### Which of the crystals that contain phosphorus has the wanted volume per atom

The aim is to find, among 11 crystals that contain phosphorus, one whose volume per atom comes to 28.17 Å³, within 0.50 Å³. I ran PET-OMat-S in UPET 0.3.1 for one candidate at a time. Here are the candidates with their mean atomic mass, which I had before the search.

```
candidate	mean atomic mass (u)
Fe2Sb2PS (Pm)	69.71
Al2BAs2P (P3m1)	40.93
Ga3PN2 (P3m1)	44.69
Al4B4P3N5 (Pm)	19.63
Al3SbP2 (I-4m2)	44.11
GaP (Pa-3)	50.35
Ga5InAs3P3 (Cm)	65.09
VP2O7 (P2_1/c)	22.49
Li6SbPTe8 (Amm2)	75.95
GaB3P2N2 (P3m1)	24.01
AlGa4P4N (R3m)	44.38
```

Among crystals that contain phosphorus, the earlier calculations mostly pair a higher mean atomic mass with a larger volume per atom. I applied this rule only to crystals that contain phosphorus when choosing the next candidate.

First I calculated VP2O7 and got 13.51 Å³. Too low. I picked Fe2Sb2PS next, with a higher mean atomic mass of 69.71 u, and obtained 16.86 Å³. That is too low, so I moved to a crystal with a higher mean atomic mass: Li6SbPTe8, at 75.95 u. It gave 28.15 Å³. That matches the target of 28.17 Å³ within the tolerance, which makes this crystal the one sought. The search took three runs.